Our target is a band gap of 2.90 eV, within 0.10 eV, among 11 crystals that contain magnesium. Candidates are calculated one at a time with LDA in CP2K 2026.2.

We start from the mean nearest-neighbour distance values of the candidates, which earlier calculations have already provided.

```
candidate      structure  mean nearest-neighbour distance (Å)
Mg4Pb4SeS7            Cm                                2.556
Mg2Cd       antifluorite                                2.872
Mg2ZnGeO4         P4/mmm                                2.176
Mg7SeS6             Imm2                                2.451
MgSnPb3S5           I4mm                                2.691
Mg4GaSb             R-3m                                2.723
La2MgTiO6         P2_1/c                                2.038
Mg4Te2SeS             Pm                                2.560
Mg5ZnS6               R3                                2.381
Mg2SiO4           spinel                                1.773
CaMgAl8Co2          Cmmm                                2.476
```

In earlier results for crystals that contain magnesium, candidates with a larger mean nearest-neighbour distance mostly had a smaller band gap, so we let the mean nearest-neighbour distance steer the search.

For Mg2Cd, the first candidate, we obtain 0.00 eV. Being below the target, this calls for a candidate with a smaller mean nearest-neighbour distance. Mg5ZnS6, at 2.381 Å, gives 2.86 eV. This is within the tolerance of the target value, so this crystal is the one we were looking for, found after two runs.